Pressure needed to reach a target mean nearest-neighbour distance in TaSiSnC (Pmm2)

We look for the pressure at which the mean nearest-neighbour distance of TaSiSnC (Pmm2) equals 2.117 Å, allowing a tolerance of 0.002 Å. The answer comes from calculations with r2SCAN in VASP 6.6.1. The data set covers the settings 0, 2.5, 5, 7.5 and 10 GPa and no others.

A first calculation at 0 GPa yields 2.135 Å. Because pressure usually brings the atoms closer together, a result that is too high tells us which side to search on. The next run uses 5 GPa and gives 2.117 Å. Since this lies within the tolerance, the search is finished.